This search runs through 12 crystals that contain indium one at a time, calculating the band gap with PBE+rVV10L in VASP 6.6.1, until one gives 1.379 eV within 0.040 eV. The crystal structures were relaxed beforehand with PBE+D3(BJ).

The candidates and their known mean atomic masses:

```
candidate      structure  mean atomic mass (u)
GaIn3Te2Se2         P3m1                   103
In2SeS               R3m                    85
NbInSe2S2             Pm                    72
GaIn3Se3S           P3m1                    85
Al3GaIn4Se4S4         Pm                    66
InAuI4              R-3m                   137
Ga3InSe4            P3m1                    80
GaInSe2               Cm                    86
InS                  R3m                    73
GaIn2Te4            P3m1                   116
In2PN              P-6m2                    69
VInN2Cl2              Cm                    44
```

Among crystals that contain indium, a higher mean atomic mass has mostly gone with a smaller band gap in earlier results. The search uses this as a guide.

First, NbInSe2S2 is calculated. Result: 0.000 eV. The value is too low. The candidate VInN2Cl2 has a lower mean atomic mass, 44 u, and its result is 1.362 eV. With this result inside the tolerance, the crystal is identified and the search is complete after two runs.